The question for this part of the work was at what biaxial strain in the (0001) plane the maximum zone-centre phonon frequency without LO shift of Si2Ge (P-3m1) comes to 482.07 cm⁻¹, within 1.00 cm⁻¹. We answered it with PBEsol calculations in VASP 6.6.1. The calculations could only be carried out at -2, -1, 0, +1 and +2 %, so the answer has to be read from these settings.

The first run, at +1 %, gave 485.04 cm⁻¹. The result lay too high. To learn which way to move, we ran a second calculation at 0 %, giving 488.45 cm⁻¹. The last two runs, joined by a straight line, point to about +1.9 %. At +2 %, the nearest setting we could use, the calculation gave 481.87 cm⁻¹. The result matches the target of 482.07 cm⁻¹ within the tolerance, and with three runs made the search was finished.